PBEsol calculations in VASP, one candidate at a time, are used to find which of 14 films that contain zinc reaches a work function of 5.70 eV within 0.06 eV.

Earlier calculations give the mean nearest-neighbour distance of each candidate:

| candidate | crystal structure | film | mean nearest-neighbour distance (Å) |
|---|---|---|---|
| Zn2Cu5(001) | C2/m | 11.6 Å | 2.48 |
| ZnSiBiAs(11-20) | R3m | 6.2 Å | 2.44 |
| ScZn(110) | CsCl type | 11.7 Å | 2.83 |
| TiZn(110) | CsCl type | 13.1 Å | 2.68 |
| Zn4Ni3Ag(010) | Cmmm | 6.0 Å | 2.45 |
| ZnAlCu3(001) | – | 8 Å, Zn at the surface | 2.45 |
| ZnAg3(111) | Cu3Au type | 4.6 Å | 2.76 |
| MgZnAg6(100) | – | 8 Å, Zn at the surface | 2.77 |
| Zn2Cd5Ag3(11-20) | – | 8 Å, Zn at the surface | 2.73 |
| ZnGeN2(10-10) | R-3m | 5.1 Å | 1.92 |
| ZnCoTe2(10-10) | P-3m1 | 7.3 Å | 2.58 |
| ZnCuO2(11-20) | P3m1 | 6.4 Å | 1.88 |
| Mg3Zn2Cd(001) | – | 14 Å, Cd at the surface | 2.76 |
| ZnCuSe2(11-20) | R3m | 7.8 Å | 2.33 |

Guided by earlier results, in which films that contain zinc with a larger mean nearest-neighbour distance mostly show a smaller work function, the search proceeds accordingly.

1. The calculation begins with Zn4Ni3Ag(010) and yields 4.56 eV.
2. To raise the result, the next candidate has a smaller mean nearest-neighbour distance: ZnCuO2(11-20) at 1.88 Å, yielding 5.73 eV.

The search stops here: this is the crystal sought.